For HfSeS (single layer), we seek the biaxial strain in its plane at which the maximum zone-centre phonon frequency without LO shift comes to 286.6 cm⁻¹ within 0.8 cm⁻¹, using MACE-MPA-0 calculations in MACE 0.3.16. Calculations are available only at 0, +0.8, +1.6 and +2.4 %, so the answer must be chosen from these settings.

In the first run, at 0 %, the value obtained is 291.4 cm⁻¹. A value above the target at the extreme first setting leaves only the settings on one side. Of these, +1.6 % comes next and yields 281.0 cm⁻¹. A linear estimate places the target at about +0.74 %. At +0.8 %, the nearest available setting, the result is 286.1 cm⁻¹. The target of 286.6 cm⁻¹ is thereby reached within the tolerance, after three runs in total.